Adjustment of biaxial strain in the (001) plane to reach the required mean nearest-neighbour distance of MgW (Cmmm)

The task is to determine the biaxial strain in the (001) plane that brings the mean nearest-neighbour distance of MgW (Cmmm) to 2.754 Å within 0.004 Å. All runs use PBE in CP2K. Runs are available only at the following settings: -1.5, -0.75, 0, +0.75 and +1.5 %.

Run 1 at −0.75 %: 2.706 Å. The current value is too low. Since stretching a crystal usually moves its atoms apart, the next run uses 0 %. It gives 2.726 Å. Drawing a straight line through the last two points puts the target near +1.05 %. The run at +0.75 %, the closest available setting, gives 2.747 Å. Correct direction, insufficient step. Next: +1.5 %. Result: 2.767 Å. The results for the adjacent settings +0.75 % and +1.5 % enclose 2.754 Å, yet each lies outside the tolerance. The closest result belongs to +0.75 % and amounts to 2.747 Å. Joining the two results by a straight line gives an estimate of about +1.01 % for the target.